The task is to find out at which biaxial strain in the (001) plane the band gap of BiVO4 (I4_1/amd) equals 3.00 eV, within 0.02 eV, using calculations with r2SCAN in VASP. The available settings are -2.4, -1.2, 0, +1.2 and +2.4 %, and runs can only be done at these values.

The first run, at 0 %, gives 2.85 eV. We are below the target, and one run is not enough to know the direction. So the next run is at -2.4 %, and it gives 2.60 eV. A straight line through the last two runs reaches the target at about +1.4 %. The nearest setting available is +1.2 %, and it gives 2.96 eV. The value moved towards the target but did not reach it, so we continue to +2.4 % and get 3.06 eV. No setting hits the target of 3.00 eV. It falls between the results for +1.2 % and +2.4 %, which sit next to each other, yet both miss by more than the tolerance. The nearest result comes from +1.2 %: 2.96 eV. Drawing a straight line between the two gives an estimate of about +1.7 %.